This search looks for the biaxial strain in the (0001) plane that gives Sc3GaO6 (R3) a band gap of 4.32 eV ± 0.01 eV. The runs are made with PBEsol in VASP 6.6.1. Results can be obtained at -0.5, 0, +0.5 and +1 % only.

The search starts at 0 %. The result is 4.29 eV. This is below the target. To learn which way to go, a second run is made at +1 %. It gives 4.16 eV. This moved the result away from the target. The next run goes the other way, to −0.5 %, and gives 4.32 eV. This lies within the tolerance. The search ends after three runs.

Below is every run from this search, earliest first.

\begin{tabular}{lr}
\hline
strain (\%) & band gap (eV) \\
\hline
0 & 4.29 \\
1 & 4.16 \\
-0.5 & 4.32 \\
\hline
\end{tabular}